**Finding the pressure that gives Sr3ZrTi2O9 (P4/mmm) a target band gap**

At which pressure does the band gap of Sr3ZrTi2O9 (P4/mmm) reach 2.282 eV, within 0.007 eV? We answer this with revPBE+U calculations in VASP. The structures used here had already been relaxed with another method, PBE. Our choice is restricted to 0, 2, 4 and 8 GPa, because these are the only settings at which a run can be done.

We start at 0 GPa and obtain 2.138 eV. The first run used a setting at one end of the range, and its value came out too low. That leaves only settings on one side, so the next run uses 4 GPa, which gives 2.211 eV. Drawing a straight line through the last two points, we expect the target at about 7.9 GPa. At 8 GPa, the nearest setting we can use, the result is 2.278 eV. Since this lies within the tolerance, we stop here.